# Adjusting the strain along [010] under uniaxial stress until SiGe2SnO8 (Pmmm) has the required minimum direct gap

Which strain along [010] under uniaxial stress puts the minimum direct gap of SiGe2SnO8 (Pmmm) at 1.07 eV, within 0.01 eV? Calculations with PBE in GPAW settle it. Runs are only available at -2, -1, 0, +1 and +2 %.

At 0 % the result is 1.18 eV. That is too high, and one run doesn't tell which way to go, so I tried -1 %: 1.24 eV.

A linear estimate from the last two runs points to about +1.8 %, so I ran the nearest setting, +2 %: 1.07 eV. That is close enough, so the search stops after three runs.